Searching crystals of space group Cmm2 that contain sulfur for a wanted formation energy

We search 9 crystals of space group Cmm2 that contain sulfur for a formation energy of -1.38 eV/atom, allowing 0.05 eV/atom either way. One candidate at a time, the formation energy is calculated with PET-MAD-S 1.6 in UPET. For each candidate, the mean nearest-neighbour distance is already known from earlier calculations. The values are collected in the following table.

```
candidate,mean nearest-neighbour distance (Å)
Cu3AsSe2S2,2.3369
Zn3Cd3C2S2,2.2351
MgZn2CdSe2S2,2.4244
ZnCd3Te2S2,2.5278
Mg3ZnSe2S2,2.4298
NbCu3Se2S2,2.3518
Mg5Cd3S8,2.4680
YScAg2S4,2.5958
TaCu3Se2S2,2.3495
```

Earlier results for crystals of space group Cmm2 that contain sulfur show that those with a larger mean nearest-neighbour distance mostly have a lower formation energy. We use this to guide the choice among the candidates.

The search opens with MgZn2CdSe2S2, whose calculated formation energy is -1.04 eV/atom.

That is too high, so next we take a crystal with a larger mean nearest-neighbour distance: Mg5Cd3S8, whose mean nearest-neighbour distance is 2.4680 Å. It gives -1.36 eV/atom.

That makes this crystal the one we wanted, and the search is done.